Among 10 crystals of space group Pm, we searched for one with a transverse speed of sound of 5.76 km/s, within 0.10 km/s, calculating one candidate at a time with the unnamed plane-wave code at the PBEsol level.

The following table collects the mean nearest-neighbour distances of the candidates, which are known from earlier calculations.

```
candidate     mean nearest-neighbour distance (Å)
Li6AsPO8                                    1.744
CsRb3Pb4Br12                                3.069
Y3AlN4                                      2.084
Al2GaInP4                                   2.379
ScBr2Cl                                     2.595
AlGaSbP                                     2.462
Al3GaP4                                     2.362
MgZnCd2S4                                   2.406
Si3CN4                                      1.634
YScAlGaN4                                   1.971
```

For crystals of space group Pm, earlier results indicate that the transverse speed of sound is mostly lower where the mean nearest-neighbour distance is larger. We use this to guide the choice.

1. The search starts with Al3GaP4, which yields a transverse speed of sound of 4.05 km/s.
2. Being too low, this led us to a candidate with a smaller mean nearest-neighbour distance, namely Li6AsPO8 (1.744 Å), for which the calculation gives 3.74 km/s.
3. The result for Li6AsPO8 runs counter to the rule of thumb and lies further from the target, so the mean nearest-neighbour distance does not settle the matter by itself. Since the result falls short of the target, we moved to a smaller mean nearest-neighbour distance and calculated Si3CN4 (1.634 Å), obtaining 5.77 km/s.

This crystal is therefore the one that was looked for, and the search ends after three runs.